Looking for the right mean nearest-neighbour distance among crystals of space group P6_3mc

The search is for one of 12 crystals of space group P6_3mc with a mean nearest-neighbour distance of 2.18 Å, give or take 0.04 Å. Each candidate is calculated in turn with PET-OMAD-S in UPET.

To guide the search, the mean atomic mass of each candidate is listed below:

```
candidate,mean atomic mass (u)
VInC2,47.4
MgCdSe2,73.7
TaGaC2,68.7
ZnSe,72.2
NbGaC2,46.7
KGeSb,77.8
CsSnP,94.2
Sc3GaN4,32.6
ZrSiC2,35.8
BaReO3,74.3
HfSiC2,57.6
TiSiC2,25.0
```

Previous results give us a rule of thumb for crystals of space group P6_3mc. When their mean atomic mass is higher, their mean nearest-neighbour distance is mostly larger too, and this guides the choice.

We start with KGeSb, which comes out at 2.95 Å.

That is too high, so the next pick has a lower mean atomic mass: ZrSiC2, at 35.8 u. It gives 1.96 Å.

Drawing a straight line through the last two points suggests a mean atomic mass of roughly 45.1 u. The nearest remaining candidate is NbGaC2 (46.7 u), which gives 2.02 Å.

The linear estimate from the last two results is a mean atomic mass of about 75.8 u. That makes BaReO3, with 74.3 u, the nearest remaining match, and it gives 2.16 Å.

This is the crystal we were looking for.